The aim is to find, among 10 crystals that contain zinc, one with an elastic constant C11 of 31 GPa, within 4 GPa. Candidates are calculated one after another with SevenNet-0 in SevenNet. The table below gives the volume per atom of every candidate, taken from earlier calculations.

```
candidate,structure,volume per atom (Å³)
ZnAl2O4,spinel,9.766
RbZn2BCl2O3,R32,22.523
Zn2TeS,P3m1,24.802
MgZn6CdS8,P-42m,21.298
ZnPbTe2,R-3m,29.380
MgZnSeS,P3m1,23.343
ZnPbSe2,R-3m,24.305
Zn3Pt2,P6_3/mmc,17.564
ZnCdO2,R3m,14.623
Ba4ZnCdSn2,R-3m,37.988
```

For crystals that contain zinc, earlier results show that the elastic constant C11 is mostly lower where the volume per atom is larger. This helps in choosing which candidate to try.

The search starts with MgZnSeS, which gives 84 GPa.

Too high. The search moves to a larger volume per atom and takes ZnPbTe2 (29.380 Å³). Its result is 50 GPa.

The result is above the target. A crystal with a larger volume per atom is next, Ba4ZnCdSn2 at 37.988 Å³, and it gives 32 GPa.

The result meets the target value 31 GPa. This crystal is the one sought, found after three runs.